The task here is to pick out, from 9 crystals that contain aluminium, one with a band gap of 1.4 eV to within 0.1 eV. The band gap is calculated one crystal after another, using HSE06@PBE in GPAW. Structures: relaxed earlier with PBE, then used as they were. For reference, the mean atomic mass of each candidate, known beforehand:

<table>
<tr><th>candidate</th><th>structure</th><th>mean atomic mass (u)</th></tr>
<tr><td>Al8As7P</td><td>Cm</td><td>48.21</td></tr>
<tr><td>Y2Al2GaInN6</td><td>P1</td><td>41.70</td></tr>
<tr><td>SrHfAl2O6</td><td>P-3m1</td><td>41.61</td></tr>
<tr><td>NbAlO4</td><td>P-4m2</td><td>30.65</td></tr>
<tr><td>Al2Ga3As5</td><td>Imm2</td><td>63.77</td></tr>
<tr><td>RbAlO2</td><td>Fd-3m</td><td>36.11</td></tr>
<tr><td>AlBiO3</td><td>R3m</td><td>56.79</td></tr>
<tr><td>Al4SbAsP2</td><td>Cm</td><td>45.82</td></tr>
<tr><td>Al5GaN6</td><td>P3m1</td><td>24.06</td></tr>
</table>

For crystals that contain aluminium, previous results show the band gap is mostly smaller where the mean atomic mass is higher. We use this to pick the next candidate.

1. Candidate 1 is SrHfAl2O6, with a band gap of 4.5 eV.
2. The result is above the target, so the next candidate should have a higher mean atomic mass. Al2Ga3As5 has 63.77 u and comes out at 1.4 eV.

That is the one. Finished after two runs.